### Selecting from crystals of space group Pmm2 by volume per atom

The task is to find, among 13 crystals of space group Pmm2, a crystal whose volume per atom is 23.4 Å³, with a tolerance of 0.6 Å³. Each candidate is calculated in turn using LDA in CP2K.

The candidates, with their known mean atomic mass, are listed in the following table.

```
candidate   mean atomic mass (u)
CrGaS2Br2                  57.61
In4AsP3                    78.39
Al2GaInP4                  45.30
B7SbN8                     19.34
Al2GaInSb4                 90.69
ZnCd2SnO4                  59.11
Ge5C3                      49.90
AlGaIn2N4                  47.80
Ga6AsP5                    54.01
AlB7N8                     13.42
GaIn3As2P2                 78.25
Cr2BiIBr2                  99.95
BSi2N                      20.25
```

Earlier results for crystals of space group Pmm2 show that those with a higher mean atomic mass mostly have a larger volume per atom. This guides the choice of the next candidate.

We start with AlB7N8. Its volume per atom is 9.4 Å³. The result is below the target. We therefore move to a higher mean atomic mass and take ZnCd2SnO4 (59.11 u), which gives 15.0 Å³. Since the value falls short of the target, the next candidate should have a higher mean atomic mass. This is Al2GaInSb4, at 90.69 u, which yields 29.4 Å³. From the last two results, a straight line suggests a mean atomic mass of about 77.53 u. The remaining candidate closest to this is GaIn3As2P2 (78.25 u), giving 24.8 Å³. The search ends here without a match. Judging by the results so far and the rule that guided the search, the crystal sought should have a mean atomic mass between 59.11 u and 78.25 u, yet none of the candidates still untried falls in that range. The closest result was that of GaIn3As2P2, at 24.8 Å³.